### Crystals that contain germanium screened by formation energy

We have 15 crystals that contain germanium to choose from. We want one with a formation energy of -1.01 eV/atom, give or take 0.10 eV/atom. Each candidate is calculated in turn with PBEsol in Quantum ESPRESSO.

First, the volume per atom of every candidate. Earlier calculations give these values:

<table>
<tr><th>candidate</th><th>volume per atom (Å³)</th></tr>
<tr><td>NiPtSiGe (Pmn2_1)</td><td>14.1</td></tr>
<tr><td>Ag2GeS3 (Cmc2_1)</td><td>21.6</td></tr>
<tr><td>Ge5Te2Se2S (R3m)</td><td>23.0</td></tr>
<tr><td>Si3Ge2C (I-4m2)</td><td>16.9</td></tr>
<tr><td>FeCu2GeS4 (I-42m)</td><td>17.8</td></tr>
<tr><td>Ca3GeS (Imma)</td><td>27.5</td></tr>
<tr><td>SiGe6Sn (P3m1)</td><td>23.8</td></tr>
<tr><td>SiGe7 (P3m1)</td><td>22.4</td></tr>
<tr><td>Zr2SiGeO8 (I-4)</td><td>10.1</td></tr>
<tr><td>HfGeSe (P4/nmm)</td><td>18.3</td></tr>
<tr><td>Mn2NiPd3Ge3 (Amm2)</td><td>13.9</td></tr>
<tr><td>Si3Ge5Pb2 (C2)</td><td>24.7</td></tr>
<tr><td>BaZrGe2O7 (Imma)</td><td>11.7</td></tr>
<tr><td>LaRu3SiGe (P6_3/mmc)</td><td>16.7</td></tr>
<tr><td>Ti2TaNi3Ge3 (Amm2)</td><td>13.6</td></tr>
</table>

To choose, we use what earlier results show for crystals that contain germanium. Those with a larger volume per atom mostly have a higher formation energy as well.

The first candidate is Ge5Te2Se2S. Its formation energy comes out as -0.18 eV/atom. The result is too high. We move to a smaller volume per atom and take HfGeSe (18.3 Å³). It gives -1.03 eV/atom. That is close enough to -1.01 eV/atom. This crystal is the one we wanted.